# Mg2CdGe3O6 (Cm): finding the pressure that gives the wanted lattice parameter b

This entry records a search over pressure for Mg2CdGe3O6 (Cm). The target is a lattice parameter b of 3.058 Å, within 0.010 Å, and each run is a PBEsol calculation in GPAW 26.7.0. The available runs cover 0, 3, 6 and 9 GPa and nothing in between.

At 0 GPa the result is 3.080 Å. At this point the value was too high, and it is known that pressure usually shortens the lattice parameters. Following that, I tried 6 GPa, which gave 2.985 Å. The target lies between the results at 0 GPa and 6 GPa, so I run 3 GPa, between them. It gives 3.032 Å. Neither 0 GPa nor 3 GPa gives a result within the tolerance, although these neighbouring settings bracket the target of 3.058 Å. 0 GPa is the closer of the two, with 3.080 Å. If the value changes linearly between them, the target lies at about 1.4 GPa.